To find a crystal with a minimum optical phonon frequency of 29.41 cm⁻¹ (within 3.00 cm⁻¹) among 10 crystals that contain arsenic, I ran PBEsol calculations in the unnamed plane-wave code, one candidate after another.

Here are the bulk moduli of the candidates, as known from previous calculations:

| candidate | structure | bulk modulus (GPa) |
|---|---|---|
| EuAl2GaAs | P3m1 | 58.87 |
| AlGa2Sb2As | Imm2 | 57.83 |
| Ga2InSbAs2 | Imm2 | 57.33 |
| Ca4As2O | I4/mmm | 61.64 |
| Al2InBi2As | Cm | 47.19 |
| Al5SbAs4 | Imm2 | 67.58 |
| Hf2AsP | P6_3/mmc | 146.83 |
| In2CuAsTe2 | I-4m2 | 52.39 |
| In4SbAs2P | Cm | 53.78 |
| TaWMoAs3 | R3 | 201.14 |

For crystals that contain arsenic, previous results suggest that where the bulk modulus is higher, the minimum optical phonon frequency is mostly higher too. I let that guide the search. I started with TaWMoAs3, which came out at 119.17 cm⁻¹. That is too high, so the next candidate had a lower bulk modulus: In4SbAs2P, at 53.78 GPa. It gave 35.21 cm⁻¹. Too high, so I moved to a crystal with a lower bulk modulus, namely Al2InBi2As (47.19 GPa), which gave 28.01 cm⁻¹. So the answer is Al2InBi2As, at 28.01 cm⁻¹, found in three runs.